### Strain along [0001] under uniaxial stress and the density of AlFeBi2O6 (R3)

I wanted to know at which strain along [0001] under uniaxial stress the density of AlFeBi2O6 (R3) reaches 8.359 g/cm³, within 0.007 g/cm³. I answered this with calculations using PBEsol in VASP. The answer has to come from runs at 0, +0.75, +1.5 and +2.25 %, as I cannot run at any other setting.

I started at 0 %, which gives 8.451 g/cm³. The current value is too high. From physics, stretching a crystal usually lowers its density. The next setting is therefore +1.5 %, and there the value is 8.362 g/cm³. The result meets the target of 8.359 g/cm³ within the tolerance, so the search ends after two runs.